Calculations with LDA in the unnamed plane-wave code are used to find which of 9 single layers that contain selenium reaches a density of states near the Fermi level of 0.331 states/eV per atom, within 0.020 states/eV per atom. We go through the candidates one by one.

For every candidate, the mean nearest-neighbour distance is already known from earlier calculations. Here they are.

| candidate | mean nearest-neighbour distance (Å) |
|---|---|
| TiTa3Se8 | 2.523 |
| Ta3MoSe8 | 2.516 |
| ZrSnSe4 | 2.663 |
| TaSeS | 2.482 |
| PtSeS | 2.432 |
| Ta3VSe8 | 2.506 |
| VSe2 | 2.436 |
| Ta3CrSe8 | 2.494 |
| Bi3Se4 | 2.869 |

In earlier results for single layers that contain selenium, crystals with a larger mean nearest-neighbour distance mostly show a lower density of states near the Fermi level. The choice of candidate follows this trend.

Our first calculation is for VSe2. The density of states near the Fermi level is 0.815 states/eV per atom.

That is too high, so next we pick a crystal with a larger mean nearest-neighbour distance: Bi3Se4, at 2.869 Å. It gives 0.318 states/eV per atom.

This is within the tolerance of the target, so this crystal is the one we were looking for.